Calculations with PBE in SIESTA are carried out at several settings of strain along [11-20] under uniaxial stress in order to determine where the volume per atom of Ga2AsN (P3m1) reaches 17.777 Å³, within 0.010 Å³. Runs can be carried out at -1, 0, +1 and +2 % only.

Starting at -1 %, the value obtained is 17.699 Å³. At this stage the result is too low. It is known that stretching a crystal usually gives it more volume. The search therefore moves to +1 %, where the calculated value is 17.853 Å³.

A linear estimate based on the last two results places the target near 0.0 %. The run is made at the closest available setting, 0 %, and yields 17.775 Å³. As this lies within the tolerance, the search terminates here.